Selection by formation energy from crystals that contain sulfur

This section searches 12 crystals that contain sulfur for a formation energy of -0.5647 eV/atom ± 0.0700 eV/atom. Calculations use PBEsol in GPAW 26.7.0, one candidate at a time. Mean atomic mass is already known for each candidate:

| candidate | structure | mean atomic mass (u) |
|---|---|---|
| Zn2CdHgS4 | P1 | 72 |
| Sn2SeS | Pmm2 | 87 |
| Sn6SeS5 | P2/m | 79 |
| LuScS3 | Pnma | 63 |
| Hg4TeSe2S | Cm | 140 |
| HgPbTeS | P3m1 | 142 |
| LiTaGaS4 | Imma | 55 |
| Pd2TeSeS2 | P2_1 | 81 |
| Cd8TeSe4S3 | R3m | 90 |
| CuBiS2 | R3m | 84 |
| Hg2SeS | P3m1 | 128 |
| Ba2SrSO6 | Fm-3m | 49 |

Trend used for selection, valid for crystals that contain sulfur: a higher mean atomic mass usually goes with a higher formation energy, according to earlier results.

1. First calculated: LiTaGaS4, with a formation energy of -0.9493 eV/atom.
2. Since the value is below the target, Zn2CdHgS4 is chosen for its higher mean atomic mass (72 u). Result: -0.6119 eV/atom.

The crystal sought has been found, after two runs.